Search over strain along [110] under uniaxial stress for Si2GeSn (P-4m2). Target transverse strain: -0.39 % ± 0.04 %. Method PBE, program VASP. Only -1.6, -0.8, +0.8 and +1.6 % are open for calculation.

First run at +0.8 % gives -0.21 %.

As a crystal that is stretched in one direction usually shrinks across it, a value that is too high calls for a step toward +1.6 %. That run gives -0.42 %.

The target is met within tolerance after two runs. No further runs.

An interpolation puts exactly -0.39 % at roughly +1.486 %.